## Which of the crystals of space group C2/m meets the effective hole mass target

Target: an effective hole mass of 0.20 mₑ, within 0.05 mₑ, among 10 crystals of space group C2/m. Calculations run one candidate at a time, with PBE+D3(BJ) in GPAW 26.7.0. From earlier calculations, minimum direct gap for each candidate is as follows.

| candidate | minimum direct gap (eV) |
|---|---|
| WTeS | 1.10 |
| ZrSnN2Cl2 | 1.63 |
| ZrHf2TiS8 | 0.35 |
| InS | 1.47 |
| Mo2SeS3 | 1.39 |
| GeP | 0.37 |
| AlAgCl4 | 3.13 |
| In2SeS | 0.85 |
| Zr2PtSnS8 | 0.90 |
| ScAuI4 | 0.37 |

In crystals of space group C2/m, minimum direct gap is a useful guide, since earlier results mostly pair a larger minimum direct gap with a larger effective hole mass. A first calculation for Mo2SeS3 gives 0.80 mₑ. Since the value is too high, In2SeS is tried next for its smaller minimum direct gap of 0.85 eV. It gives 0.28 mₑ. The value lies above the target. A smaller minimum direct gap is called for, and GeP, at 0.37 eV, gives 0.17 mₑ. The search ends here, with this crystal as the answer.